Searching films with (010) faces for a wanted ionisation energy

Our aim was to find a candidate among 8 films with (010) faces with an ionisation energy within 0.07 eV of 4.78 eV. The calculations were done one crystal at a time in GPAW 26.7.0 with LDA. The structures we used were relaxed beforehand with a different method, r2SCAN.

The table below lists the band gap of each candidate, taken from earlier calculations.

```
candidate	crystal structure	film	band gap (eV)
CdSb(010)	Pbca	8.3 Å	0.622
PbSO3(010)	P2_1/m	8.1 Å	2.258
MgZn2CdS4(010)	Cm	7.8 Å	2.367
Na3BiO4(010)	P2/c	13.4 Å	1.039
Li3AlGa2Se3S3(010)	Cm	5.5 Å	1.487
TiSiO4(010)	Pmc2_1	15.3 Å	2.894
MgHf2O5(010)	Cmcm	10.3 Å	3.391
SiGe5(010)	Imm2	18.2 Å, H-capped	0.531
```

To pick candidates, we used a trend from earlier results for films with (010) faces. There, a larger band gap mostly comes with a higher ionisation energy.

First we calculated MgHf2O5(010): 7.36 eV.

Since this is too high, the next candidate should have a smaller band gap. We chose Na3BiO4(010) (1.039 eV) and got 5.06 eV.

The linear estimate from the last two results is a band gap of about 0.753 eV. We chose CdSb(010), the nearest of those left at 0.622 eV, and got 4.66 eV.

In the end the search came up empty. To hit 4.78 eV, we would need a crystal whose band gap is between 0.622 eV and 1.039 eV, going by the trend in our results and the rule we followed. There is no untried candidate in that range, so we stopped after three runs. The closest value we saw was 4.66 eV, for CdSb(010).